## A search over biaxial strain in the (001) plane for a given Fermi velocity in TiTaRu2 (P4/mmm)

To see at which biaxial strain in the (001) plane TiTaRu2 (P4/mmm) attains a Fermi velocity of 3.49 ×10⁵ m/s, within 0.03 ×10⁵ m/s, we run a sequence of calculations with PBEsol in VASP. The calculations are limited to a fixed set of settings, namely -1, -0.5, 0, +0.5 and +1 %, and no values in between are available.

At 0 %, the starting point, the result is 3.30 ×10⁵ m/s.

That is too low, and from one run we cannot tell which way to go. So we try +0.5 % as well, which gives 3.12 ×10⁵ m/s.

From a linear estimate based on the last two runs, the target should lie near -0.53 %. The run at -0.5 %, as close as the settings allow, gives 3.48 ×10⁵ m/s.

This is within the tolerance, and the search is complete after three runs.